### Screening crystals with the spinel structure for a target band gap

I was looking for one among 8 crystals with the spinel structure with a band gap of 1.11 eV, to within 0.20 eV. Each candidate was calculated in turn in GPAW 26.7.0 using MS2. I used structures that had been relaxed beforehand with PBEsol. I already had the mean atomic mass for all candidates:

```
candidate,mean atomic mass (u)
Ga2CoO4,37.5
AlNi2O4,29.8
MnGa2O4,36.9
AlFe2O4,29.0
Si2GeN4,26.4
MgAl2O4,20.3
Ga2CuO4,38.1
ZnAl2O4,26.2
```

Among crystals with the spinel structure, earlier results showed mean atomic mass and band gap mostly moving in opposite directions: a higher mean atomic mass usually meant a smaller band gap. This guided the choice.

1. The search began with ZnAl2O4, for which I got 4.22 eV.
2. Too high, so I moved to a higher mean atomic mass and tried MnGa2O4, whose mean atomic mass is 36.9 u. The result was 0.99 eV.

With this crystal inside the tolerance, the search was complete after two runs.